Which of 8 crystals of space group Amm2 that contain tungsten has a longitudinal speed of sound of 5.1 km/s, within 0.1 km/s? The longitudinal speed of sound is calculated with SevenNet-0 in SevenNet, one candidate at a time. From earlier calculations, the mean nearest-neighbour distance is available for every candidate. These values are tabulated below.

| candidate | mean nearest-neighbour distance (Å) |
|---|---|
| TaW3Mo2 | 2.7249 |
| W2Si3Ge | 2.6338 |
| Ta2WN3 | 2.2132 |
| NbW4MoSi8Ge4 | 2.6309 |
| Ta2Nb2WMoP6 | 2.4915 |
| TaNbWP3 | 2.4945 |
| Ti3Al8W | 2.7067 |
| Ta3WMo2 | 2.7363 |

For crystals of space group Amm2 that contain tungsten, a larger mean nearest-neighbour distance has mostly been found together with a lower longitudinal speed of sound in earlier results. The next candidate was selected on this basis.

Starting with TaNbWP3, a longitudinal speed of sound of 5.4 km/s is obtained.

Above target, hence a candidate with a larger mean nearest-neighbour distance: W2Si3Ge (mean nearest-neighbour distance 2.6338 Å) gives 5.1 km/s.

The crystal sought is therefore this one. No further candidates were examined.